The task is to find a crystal with an effective hole mass of 1.10 mₑ, within 0.06 mₑ. There are 12 crystals of space group Amm2 to choose from. We calculate them one by one with r2SCAN in VASP 6.6.1.

The band gap of every candidate is known from earlier calculations. Here they are.

| candidate | band gap (eV) |
|---|---|
| NaLiTaNbSe6 | 1.0 |
| Sc3Al2GaN6 | 2.0 |
| AlCd2AgTe4 | 0.6 |
| In8As5P3 | 0.4 |
| Cs3KTi2Ag4Te8 | 1.1 |
| ZrHfPb2O6 | 3.1 |
| Si22SnC | 0.5 |
| ZnCuSn4O10 | 1.0 |
| RbScHf2O6 | 3.9 |
| Zr2TiPb3O9 | 3.0 |
| HfTiAl4O10 | 3.6 |
| Sc6Al3GaN10 | 0.7 |

For crystals of space group Amm2, earlier results link band gap and effective hole mass. Where the band gap is larger, the effective hole mass is mostly larger too. This helps us pick candidates. The search begins with RbScHf2O6, which gives 1.77 mₑ. The value is above the target. Next comes Zr2TiPb3O9, whose band gap is smaller at 3.0 eV. The result is 0.58 mₑ. Linear estimate puts the band gap at about 3.4 eV, so HfTiAl4O10 (3.6 eV) is next. It gives 1.07 mₑ. This is the crystal we want. It took three runs to find it.